At what strain along [010] under uniaxial stress does WMoN2 (Imm2) reach a volume per atom of 9.96 Å³, to within 0.01 Å³? Calculations with MACE-MPA-0 in MACE 0.3.16 answer this. The runs are restricted to -1, -0.5, 0, +0.5 and +1 %. No other settings can be used.

We start at 0 %, which gives 9.93 Å³.

The current value is too low. It is known that stretching a crystal usually gives it more volume, so +0.5 % is the sensible next step. The run at +0.5 % gives 9.96 Å³. The result lies within the tolerance, which ends the search after two runs.